Among 12 crystals of two elements, one with a density of states near the Fermi level of 0.43 states/eV per atom, within 0.02 states/eV per atom, is wanted. The calculations are done with PBE+D3(BJ) in Quantum ESPRESSO, candidate by candidate. The crystal structures were relaxed beforehand with PBE, a different method from the one used for these calculations. The table below lists the mean atomic mass of each candidate, which is already known.

\begin{tabular}{lrr}
\hline
candidate & structure & mean atomic mass (u) \\
\hline
Ba3C & P6\_3/mcm & 106.0 \\
In3Au7 & C2 & 172.3 \\
CaGe2 & Cmmm & 61.8 \\
Mg3Au & P6\_3/mmc & 67.5 \\
LiAg & R-3m & 57.4 \\
In3Ag7 & C2 & 110.0 \\
CuS & P4\_2/mmc & 47.8 \\
AlAs & rock salt & 51.0 \\
NaS & NiAs type & 27.5 \\
CuO & P4\_2/mmc & 39.8 \\
CuAu5 & R32 & 174.7 \\
ZnAu4 & R-3m & 170.7 \\
\hline
\end{tabular}

In earlier results for crystals of two elements, the mean atomic mass and the density of states near the Fermi level mostly move in opposite directions, so a higher mean atomic mass points to a lower density of states near the Fermi level. This guides the choice. First, we calculate LiAg. The result is 0.33 states/eV per atom. The value lies below the target. We therefore choose a crystal with a lower mean atomic mass, namely NaS (27.5 u), which gives 0.76 states/eV per atom. From a linear estimate, a mean atomic mass of about 50.4 u should hit the target. Of the remaining crystals, AlAs is closest at 51.0 u, and its result is 0.42 states/eV per atom. This result meets the tolerance, so this crystal is the one we wanted.